The task: find the pressure that gives RhRu (C2) a lattice parameter b of 4.608 Å, within 0.004 Å. We calculate with PBEsol in SIESTA. We can run the calculation only at 0, 4, 8, 12 and 16 GPa.

The first run, at 0 GPa, gives 4.667 Å.

Our current result is too high. Because pressure usually shortens the lattice parameters, we choose 8 GPa next. That run gives 4.628 Å.

A straight line through the last two runs reaches the target at about 12.1 GPa. The nearest available setting is 12 GPa. It gives 4.610 Å.

That is close enough to 4.608 Å, and we stop here after three runs.